Here the question is which crystal among 12 crystals that contain gallium reaches a minimum direct gap of 1.67 eV, within 0.10 eV. We calculate the minimum direct gap candidate by candidate with PBEsol in VASP. Earlier calculations already give the mean nearest-neighbour distance for each candidate, as listed in the following table.

| candidate | mean nearest-neighbour distance (Å) |
|---|---|
| AlGaCu2Se2S2 (C2) | 2.3067 |
| Ga2O3 (Pbcn) | 1.9430 |
| Al5Ga2Sb2As5 (R3m) | 2.4888 |
| ScGaSi2O7 (C2) | 1.7060 |
| Cs4GaPCl12 (R-3m) | 2.5168 |
| Sc3Al4GaN8 (Cm) | 1.9328 |
| AlGa7N8 (P3m1) | 1.9340 |
| Sc2AlGaSb4 (P3m1) | 2.7079 |
| Al2Ga2Bi2Se9 (Pbam) | 2.4707 |
| CaGaAsO (P6_3mc) | 2.1266 |
| Sc2GaInN4 (Pm) | 2.0284 |
| Ga3PO7 (R3m) | 1.7177 |

We can guide the search with a trend seen in earlier results for crystals that contain gallium: where the mean nearest-neighbour distance is larger, the minimum direct gap is mostly smaller.

Our first choice is Ga2O3. Its minimum direct gap is 2.57 eV.

Because the value is above the target, we look for a larger mean nearest-neighbour distance and take CaGaAsO (2.1266 Å). Its result is 1.61 eV.

That makes this crystal the one sought, and no further candidates need to be checked.